Among 10 crystals that contain scandium, one is to be found whose effective hole mass equals 0.336 mₑ within a tolerance of 0.080 mₑ. The candidates are calculated one after another, with mBJ in VASP. Before the values were computed, the structures were relaxed with PBEsol. Earlier calculations give the band gap of the candidates, which is tabulated below.

```
candidate    structure  band gap (eV)
ScInN2            R-3m           2.80
LaScNb2O8          I-4           4.23
YScAl2N4          Cmmm           1.73
Sc2AsPO8         I-4m2           5.30
ScAl2BiO6           R3           3.81
ScInN2           P-4m2           2.39
ScGaO3             R3c           5.95
Sc2Sn2Te4Se         Cm           0.59
ScGa3O6             R3           5.42
Li2ScBiS4         C2/m           2.01
```

The selection is guided by earlier results for crystals that contain scandium, in which a larger band gap mostly accompanies a larger effective hole mass.

The first candidate is LaScNb2O8, and its effective hole mass is found to be 2.019 mₑ. Since the result exceeds the target, the next candidate should have a smaller band gap. YScAl2N4 is chosen (1.73 eV), and 0.366 mₑ is obtained. The search is concluded here, as this crystal gives the required value.